Here we want to know what share of S replaced by Te brings the longitudinal speed of sound of PbS (rock salt) to 3.02 km/s, within a tolerance of 0.03 km/s. Each step is a calculation with MACE-MPA-0 using MACE 0.3.16. In this tutorial, the only settings we can run are 0, 25, 50, 75 and 100 %.

At 25 %, the first run comes out at 3.18 km/s. This value is above the target, and one point alone does not show the direction to move. A second run at 75 % gives 2.92 km/s. From the last two runs, a linear estimate puts the target at roughly 56 %. We take 50 %, the nearest available setting, and obtain 3.03 km/s. That is within the tolerance of the target, so the search is finished.